### Crystals with the wurtzite structure: selection of a crystal with a given shear modulus

Among 9 crystals with the wurtzite structure, a crystal with a shear modulus of 34.36 GPa ± 1.00 GPa is sought. Candidates are calculated one after another using GPAW 26.7.0 at the r2SCAN level.

The table below lists the volume per atom of the candidates, as determined in earlier calculations.

```
candidate  volume per atom (Å³)
InSb                       34.9
AlN                        10.4
AlAs                       23.0
BeSe                       17.3
ZnSe                       22.6
AlSb                       29.4
InP                        25.7
HgSe                       29.9
AlP                        20.6
```

Among crystals with the wurtzite structure, a larger volume per atom has mostly been found together with a lower shear modulus in earlier results, and the search is guided accordingly.

Starting with InSb, a value of 22.23 GPa was obtained. Being below the target, the result points to a smaller volume per atom. For HgSe (volume per atom 29.9 Å³), the calculation gave 13.00 GPa. The value obtained for HgSe runs counter to the rule of thumb, indicating that the volume per atom is not all that matters. The search is therefore continued. To bring the value up, the next pick had a smaller volume per atom. It was InP, whose volume per atom was 25.7 Å³, and the result was 34.19 GPa. With this result inside the tolerance, the search among the crystals was concluded after three runs.